### Screening crystals with the rock-salt structure for a prescribed maximum zone-centre phonon frequency without LO shift

A crystal with a maximum zone-centre phonon frequency without LO shift of 230 cm⁻¹, within 10 cm⁻¹, is sought among 8 crystals with the rock-salt structure. One candidate at a time is calculated with PBE in VASP. We list the mean nearest-neighbour distance of the candidates in the table below. The values are taken from earlier calculations.

\begin{tabular}{lr}
\hline
candidate & mean nearest-neighbour distance (Å) \\
\hline
NaI & 3.27 \\
CaO & 2.42 \\
SrO & 2.60 \\
TiO & 2.14 \\
TbN & 2.45 \\
BaO & 2.81 \\
MnTe & 2.88 \\
MgO & 2.12 \\
\hline
\end{tabular}

Earlier results are available for crystals with the rock-salt structure. They show that the maximum zone-centre phonon frequency without LO shift mostly falls as the mean nearest-neighbour distance rises, so a larger mean nearest-neighbour distance points to a lower maximum zone-centre phonon frequency without LO shift. This guides the selection.

The first calculation, for BaO, gives 72 cm⁻¹. Since the value is too low, CaO is taken next for its smaller mean nearest-neighbour distance of 2.42 Å. The result is 259 cm⁻¹. Drawing a straight line through the last two results gives a mean nearest-neighbour distance near 2.48 Å. TbN, with a mean nearest-neighbour distance of 2.45 Å, is the nearest candidate left and yields 249 cm⁻¹. Since the value is too high, SrO is taken next for its larger mean nearest-neighbour distance of 2.60 Å. The result is 193 cm⁻¹. The search ended without a match after four runs. Based on the results so far and the search rule, the sought crystal should have a mean nearest-neighbour distance between 2.45 Å and 2.60 Å. None of the untried candidates falls in this range. The closest result was that of TbN, with 249 cm⁻¹.